# Finding a crystal with the wanted band gap among crystals that contain barium

Using HSE06@PBE in GPAW 26.7.0, I went through 8 crystals that contain barium one at a time to find one with a band gap of 0.866 eV, allowing 0.200 eV. I used structures that had been relaxed beforehand with PBEsol.

The mean atomic mass of each candidate was already known and is listed below.

| candidate | structure | mean atomic mass (u) |
|---|---|---|
| BaHfAl2O6 | Imm2 | 47 |
| Ba2IN | R-3m | 104 |
| BaICl | P4/nmm | 100 |
| BaAl2B2O7 | R32 | 27 |
| Ba2LaTaO6 | C2/m | 69 |
| BaF2 | P-62m | 58 |
| BaTeO3 | P2_1/m | 63 |
| BaNaBi | P-62m | 123 |

Earlier results for crystals that contain barium showed that those with a higher mean atomic mass mostly had a smaller band gap, so I used that to guide the choice.

First I calculated BaICl. Its band gap was 4.504 eV. That was too high, so I took a crystal with a higher mean atomic mass next: BaNaBi, with a mean atomic mass of 123 u. It gave 0.966 eV. That was within the tolerance of the target, so this crystal was the one I was looking for.